**Locating the target substitution energy in a screen of tin-doped crystals**

Using PET-OMat-S+D3(BJ) in UPET, we calculate the substitution energy of 9 tin-doped crystals one by one until one reaches 1.94 eV within 0.09 eV.

The change in volume per atom of each candidate is known from earlier calculations:

```
candidate	crystal structure	defect	change in volume (%)
Ta2Nb2AsP3	C2	Sn-doped, cell of 32 atoms	1.454
Al3Sb2As	P3m1	Sn-doped, cell of 36 atoms	0.095
B2SbAs	R3m	Sn-doped, cell of 28 atoms	0.087
AlGa5As3P3	Cm	Sn-doped, cell of 36 atoms	1.578
KNa2AsO4	I-42m	Sn-doped, cell of 32 atoms	3.385
Al3GaO6	R3	Sn-doped, cell of 40 atoms	1.213
Al5As2P3	R3m	Sn-doped, cell of 40 atoms	1.237
Ga3InSe4	P3m1	Sn-doped, cell of 48 atoms	0.026
SrHfSb2Te2	P4mm	Sn-doped, cell of 24 atoms	-0.119
```

Earlier results show that for tin-doped crystals the change in volume per atom and the substitution energy mostly rise together: a larger change in volume per atom, a higher substitution energy. The choice follows this rule. Run 1, Sn-doped Al3Sb2As: 0.94 eV. Since the value is too low, we pick Sn-doped Ta2Nb2AsP3, whose change in volume per atom is larger at 1.454 %. The result is 2.69 eV. A straight line through the last two results puts the target at a change in volume per atom of about 0.872 %. Of the remaining candidates, Sn-doped Al3GaO6 comes nearest (1.213 %) and gives 2.47 eV. With all three runs done, the search has not reached its target of 1.94 eV. The change in volume per atom sought should fall between 0.095 % and 1.213 %, as the results and the search rule indicate, but the untried candidates all lie outside that range. The closest value, 2.47 eV, belongs to Sn-doped Al3GaO6.